Determination of the share of S replaced by Se at which HfS2 (CdI2 type) attains a specified density

Calculations with SevenNet-l3i5+D3(BJ) in SevenNet 0.13.0 are used to establish the share of S replaced by Se that gives HfS2 (CdI2 type) a density of 6.9 g/cm³, to within 0.1 g/cm³. Calculations are available only at the settings 0, 12.5, 50, 75 and 100 %.

A first calculation is made at 75 %, with the result 7.3 g/cm³.
The value is above the target, and the direction of change is not yet known, so 100 % is tried next. It gives 7.6 g/cm³.
From a straight line through the two latest points, the target is expected at about 42 %. A run at 50 %, the nearest possible setting, gives 6.9 g/cm³.
The tolerance is met, and no further runs are needed. In all, three runs were made.